The search runs over 13 crystals of space group P31m. The target transverse speed of sound is 2.15 km/s, within 0.05 km/s. One candidate at a time gets a Stillinger-Weber calculation in LAMMPS.

First, the known values. Earlier calculations give each candidate's mean nearest-neighbour distance, as listed here.

| candidate | mean nearest-neighbour distance (Å) |
|---|---|
| Cd3Hg3Te2SeS3 | 2.5841 |
| CdHg5Te6 | 2.7978 |
| Cd5HgTe6 | 2.8017 |
| Zn6Te5Se | 2.5659 |
| Zn6Te5S | 2.5226 |
| CdHg5S6 | 2.5326 |
| Hg3SeS2 | 2.5503 |
| Zn6Cd6TeSe2S9 | 2.4147 |
| Zn6Cd6Te2SeS9 | 2.4241 |
| Cd6TeS5 | 2.5479 |
| CdHg5Se6 | 2.6285 |
| Cd3Hg3TeSe2S3 | 2.5683 |
| Zn3Cd2HgTe3Se3 | 2.5949 |

Earlier results for crystals of space group P31m show a trend. Those with a larger mean nearest-neighbour distance mostly have a lower transverse speed of sound. We use this to guide the choice.

We calculate Cd5HgTe6 first and get 1.74 km/s. That is too low. So we want a crystal whose mean nearest-neighbour distance is smaller. We take Zn3Cd2HgTe3Se3, with a mean nearest-neighbour distance of 2.5949 Å. It gives 1.91 km/s. The value is below the target. Next comes a crystal with a smaller mean nearest-neighbour distance: CdHg5S6, at 2.5326 Å. Its result is 1.92 km/s. The result is too low, so the next mean nearest-neighbour distance should be smaller. Zn6Cd6Te2SeS9 has 2.4241 Å. It gives 2.75 km/s. Draw a straight line through the last two results. It puts the target at a mean nearest-neighbour distance of about 2.5025 Å. Of the crystals left, Zn6Te5S comes nearest, at 2.5226 Å. It gives 2.14 km/s. That is close enough to the target. This crystal is the one, and it took five runs to find.